For 15 crystals of space group R3m that contain phosphorus, the question is which one reaches a maximum zone-centre phonon frequency without LO shift of 369 cm⁻¹ within 10 cm⁻¹. One candidate after another is calculated with r2SCAN, using the unnamed plane-wave code. Values of the mean nearest-neighbour distance, taken from earlier calculations, are shown for every candidate in the table.

| candidate | mean nearest-neighbour distance (Å) |
|---|---|
| In4SbAsP2 | 2.607 |
| Al3In2As2P3 | 2.432 |
| AlIn3As2P2 | 2.513 |
| Al7Sb2As4P | 2.470 |
| Al3Ga2AsP4 | 2.375 |
| GaIn3SbP3 | 2.502 |
| Al4SbAsP2 | 2.423 |
| GaIn4AsP4 | 2.507 |
| Al7As6P | 2.438 |
| Al5SbAs3P | 2.452 |
| Ga4SbAsP2 | 2.411 |
| Ga5AsP3N | 2.246 |
| In7Sb2As4P | 2.653 |
| In4SbAs2P | 2.638 |
| Mn3PO7 | 1.704 |

Guided by earlier results for crystals of space group R3m that contain phosphorus, in which a larger mean nearest-neighbour distance mostly came with a lower maximum zone-centre phonon frequency without LO shift, the search picks its candidates accordingly. The first candidate is Al3In2As2P3, with a calculated maximum zone-centre phonon frequency without LO shift of 448 cm⁻¹. This is too high, so a crystal with a larger mean nearest-neighbour distance comes next: GaIn4AsP4, whose mean nearest-neighbour distance is 2.507 Å. It gives 360 cm⁻¹. That crystal meets the target of 369 cm⁻¹, and the search stops here.